Here we look for a crystal with a mean nearest-neighbour distance of 1.576 Å, within 0.020 Å, among 10 crystals that contain oxygen. One candidate at a time is calculated with PET-OMat-S using UPET.

The following table shows the mean atomic mass of each candidate, known in advance.

\begin{tabular}{lrr}
\hline
candidate & structure & mean atomic mass (u) \\
\hline
ReTcO6 & P4/mmm & 47.4 \\
MgH2SeO5 & C2/c & 20.6 \\
MgCr2P2O10 & P1 & 23.3 \\
LaSn2BiO6 & R-3 & 68.1 \\
Ga2CO & P3m1 & 41.9 \\
La3TiAl2O9 & P4/mmm & 44.2 \\
Ta3BiN4O4 & Cm & 72.7 \\
TaAlSiGeO8 & I-4m2 & 36.4 \\
Sr2MgMoO6 & Fm-3m & 39.1 \\
MgZn2O3 & P3m1 & 33.8 \\
\hline
\end{tabular}

Among crystals that contain oxygen, those with a higher mean atomic mass have mostly shown a larger mean nearest-neighbour distance in earlier results. That rule guides the choice here. We begin with ReTcO6. Its calculated mean nearest-neighbour distance is 1.883 Å. That is too high, so next is a crystal with a lower mean atomic mass: MgCr2P2O10, at 23.3 u. It gives 1.643 Å. The value lies above the target. A crystal with a lower mean atomic mass is therefore next: MgH2SeO5, whose mean atomic mass is 20.6 u. It gives 1.488 Å. So far the search has not found a match. From the results and the rule that guided the search, the crystal we want should have a mean atomic mass between 20.6 u and 23.3 u, yet none of the remaining candidates falls in that range. The closest result came from MgCr2P2O10, with 1.643 Å.